Among 10 films with (11-20) faces, we search for one with an electron affinity of 3.0 eV within 0.1 eV. Candidates are computed one by one using HSEsol in the unnamed plane-wave code. Crystal structures were relaxed beforehand with r2SCAN.

The table below lists the band gap of each candidate, known from earlier calculations.

| candidate | crystal structure | film | band gap (eV) |
|---|---|---|---|
| In5Sb2AsP2(11-20) | R3m | 4.4 Å | 2.04 |
| Cs2O(11-20) | R-3m | 4.1 Å | 1.67 |
| Y2GaInN4(11-20) | R-3m | 8.4 Å | 1.67 |
| NaCrS2(11-20) | R-3m | 7.1 Å | 1.46 |
| Ga2BSbAs2(11-20) | P3m1 | 7.8 Å | 1.27 |
| Ga4SbAsP2(11-20) | R3m | 10.2 Å | 1.16 |
| AlInBiAs(11-20) | R3m | 20.1 Å | 0.59 |
| HgZnTe2(11-20) | R3m | 8.9 Å | 1.78 |
| Si3Sn(11-20) | P3m1 | 8.0 Å, H-capped | 2.08 |
| In4CdSb4S(11-20) | R3m | 9.1 Å | 1.43 |

Earlier results for films with (11-20) faces indicate that those with a larger band gap mostly have a smaller electron affinity, which is used to guide the search.

1. The calculation for NaCrS2(11-20) comes first and returns 3.8 eV.
2. Since the value is too high, HgZnTe2(11-20) is tried next, having a larger band gap of 1.78 eV. It yields 3.8 eV.
3. A larger band gap is needed, and Si3Sn(11-20) (2.08 eV) is calculated next, returning 3.0 eV.

This identifies the crystal sought, which concludes the search.